## Matching a desired mean nearest-neighbour distance within a set of crystals that contain strontium

The question here is which of 9 crystals that contain strontium has a mean nearest-neighbour distance of 2.671 Å, to within 0.040 Å. I calculated the mean nearest-neighbour distance of the candidates one after another with MACE-MPA-0, using MACE 0.3.16.

The mean atomic mass of each candidate is already known and is listed in the table below.

```
candidate     structure  mean atomic mass (u)
Sr2GaSbO6         Fm-3m                    46
Sr4BiSb            Cmcm                   114
SrLi2MgAsPO8         P3                    26
Sr2TaAlSe6         C2/m                    86
Sr4Bi2PN           Amm2                   102
Sr2CaTa3O9       P4/mmm                    60
SrZrAl2O6        P4/mmm                    33
SrAl2PbO6        P4/mmm                    44
SrCuSnO4           I4mm                    48
```

Within crystals that contain strontium, earlier calculations show that the mean nearest-neighbour distance mostly rises together with the mean atomic mass, such that a higher mean atomic mass means a larger mean nearest-neighbour distance. The search followed this trend.

I started the search with SrZrAl2O6, whose mean nearest-neighbour distance came out as 1.996 Å. This is too low, so I turned to a crystal with a higher mean atomic mass: Sr2CaTa3O9, whose mean atomic mass is 60 u. It gave 2.186 Å. With the result too low, I selected Sr2TaAlSe6, which has a higher mean atomic mass of 86 u. It yielded 2.663 Å. This agrees with 2.671 Å within the tolerance, so no further candidates needed to be examined.